Which of the crystals that contain selenium has the wanted volume per atom

We are looking for a volume per atom of 27.8 Å³, within 0.3 Å³, among 11 crystals that contain selenium. The volume per atom is calculated for one crystal at a time, with SevenNet-l3i5 in SevenNet. For every candidate the mean atomic mass is already known. Here it is:

| candidate | structure | mean atomic mass (u) |
|---|---|---|
| HgSe | zinc blende | 139.78 |
| CdHg3Se4 | R3m | 128.76 |
| CaSnSe2 | R-3m | 79.18 |
| Ag3Bi2SbSe6 | P-3m1 | 111.43 |
| MgHgSe2 | R3m | 95.71 |
| Sc2GeTe2Se2 | Imm2 | 82.24 |
| AlCuSe2 | R-3m | 62.12 |
| AgSbTeSe | P3m1 | 109.05 |
| LaCeTa2Se2 | P4mm | 133.15 |
| Pb5SeS4 | C2/m | 124.32 |
| NiCu2Se3 | P-6m2 | 70.45 |

Among crystals that contain selenium, a higher mean atomic mass has mostly gone with a larger volume per atom in earlier results, which tells us where to look.

Our first calculation is for MgHgSe2, and it gives a volume per atom of 29.0 Å³. Too high a result points to a lower mean atomic mass, and CaSnSe2, at 79.18 u, is calculated next, yielding 28.0 Å³. This crystal fits the target, and the search is done.